Target: a substitution energy of 2.2 eV, within 0.2 eV, among 13 point defects in crystals that contain aluminium. Each candidate is calculated in turn with PET-OMat-S+D3(BJ) in UPET.

Earlier calculations give the distance to the site's neighbours for every candidate, as listed below.

| candidate | crystal structure | defect | mean distance to neighbours (Å) |
|---|---|---|---|
| Al3Sb2As | P3m1 | Se-doped, cell of 36 atoms | 2.56 |
| Al3GaO6 | R3 | Hg-doped, cell of 40 atoms | 2.32 |
| AlGaIn2P4 | P3m1 | Si-doped, cell of 32 atoms | 2.32 |
| Al2In3As3P2 | R3m | Cd-doped, cell of 30 atoms | 2.55 |
| Al2CS | P3m1 | Sn-doped, cell of 36 atoms | 2.10 |
| InAlN2 | P3m1 | Cd-doped, cell of 36 atoms | 2.28 |
| Al2InN3 | P3m1 | Si-doped, cell of 36 atoms | 1.81 |
| Al5B2As5P2 | R3m | Si-doped, cell of 42 atoms | 2.34 |
| MgAlInO4 | R3m | Sn-doped, cell of 28 atoms | 2.07 |
| Al8BiAs7 | Pmm2 | Si-doped, cell of 32 atoms | 2.44 |
| Al3GaB2N6 | Cm | Sn-doped, cell of 36 atoms | 2.02 |
| AlBP2 | P-4m2 | Zn-doped, cell of 32 atoms | 2.30 |
| AlGaCu2S4 | I-4 | Si-doped, cell of 32 atoms | 2.17 |

As earlier results for point defects in crystals that contain aluminium show, a larger distance to the site's neighbours usually means a lower substitution energy. Candidates are chosen with this in mind.

1. The first candidate is Se-doped Al3Sb2As, and its substitution energy comes out as -0.7 eV.
2. Too low. Moving to a smaller distance to the site's neighbours, the next candidate is Zn-doped AlBP2 (2.30 Å), which gives 0.6 eV.
3. From the last two results, a linear estimate calls for a distance to the site's neighbours of roughly 1.98 Å. Next is Sn-doped Al3GaB2N6, with 2.02 Å, returning 4.6 eV.
4. The next choice follows a straight line through the last two results, which reaches the target at a distance to the site's neighbours near 2.19 Å. Nearest remaining is Si-doped AlGaCu2S4 (2.17 Å), with 2.1 eV.

The crystal meets the requirement, so no further candidates are checked. Total: four runs.